### Tuning the minimum direct gap of In2SeS (single layer) by biaxial strain in its plane

Exercise: at which biaxial strain in its plane does the minimum direct gap of In2SeS (single layer) reach 1.33 eV, within 0.03 eV? We answer this with PBE calculations in GPAW 26.7.0. Consider only -2, -1, 0, +1 and +2 %, since runs at any other setting are not possible here.

The run at 0 % returns 1.64 eV.

The first value lies above the target. A second run at −1 % is needed to find the direction, and it yields 1.81 eV.

The line through the two most recent results meets the target at roughly +1.8 %. Rounded to an available setting, this is +2 %, giving 1.33 eV.

This meets the target of 1.33 eV within the tolerance. The search ends after three runs.